# Going through crystals of three elements for one with the wanted longitudinal speed of sound

This search goes through 11 crystals of three elements looking for a longitudinal speed of sound of 3.30 km/s (tolerance 0.20 km/s). Each candidate is calculated on its own, using PET-OMat-S in UPET 0.3.1. For guidance, the mean atomic mass of each candidate, already known:

| candidate | structure | mean atomic mass (u) |
|---|---|---|
| Ag2Au2Pt | P2/m | 161.0 |
| CoPdSe2 | R-3m | 80.8 |
| Lu3AsSe3 | R3m | 119.5 |
| Al3InN4 | P-43m | 31.5 |
| Ni3PtMo4 | P4/mmm | 94.4 |
| NbSi2C3 | I-4m2 | 30.9 |
| LiCu2H6 | P321 | 15.6 |
| TiMoN2 | P-3m1 | 43.0 |
| Zr2FeCu3 | R-3m | 71.5 |
| ZrV2N3 | P-3m1 | 39.2 |
| Al8Si3C3 | C2/m | 24.0 |

For crystals of three elements, past results show mean atomic mass and longitudinal speed of sound mostly moving in opposite directions: a higher mean atomic mass, a lower longitudinal speed of sound. That steers the search. First candidate: LiCu2H6, with a longitudinal speed of sound of 5.38 km/s. Since the value exceeds the target, the next candidate is Zr2FeCu3, whose mean atomic mass is higher at 71.5 u. Its result is 4.74 km/s. The last result is above the target, so the search moves to a higher mean atomic mass. Ni3PtMo4, with 94.4 u, gives 5.57 km/s. The result for Ni3PtMo4 goes against the guide, so there is more at play than mean atomic mass. We keep going. Since the value exceeds the target, the next candidate is Ag2Au2Pt, whose mean atomic mass is higher at 161.0 u. Its result is 3.36 km/s. This is the crystal we were looking for, found after four runs.